## Pressure needed to reach a target density in TiSiGe (P2)

We look for the pressure at which the density of TiSiGe (P2) equals 5.651 g/cm³, allowing a tolerance of 0.030 g/cm³. The answer comes from calculations with PBE in VASP. The data set covers the settings 0, 4, 8 and 12 GPa and no others.

The search starts at 0 GPa, and the value there is 5.430 g/cm³. Because pressure raises the density, a result that is too low tells us which side to search on. The next run uses 4 GPa and gives 5.597 g/cm³. Going on in the same direction, the next calculation is at 8 GPa. It gives 5.748 g/cm³. Between 4 GPa and 8 GPa, two adjacent settings, the computed value passes 5.651 g/cm³, but neither result is within the tolerance. 4 GPa is the closer one, with 5.597 g/cm³. Interpolating linearly, the target would be reached at about 5.4 GPa.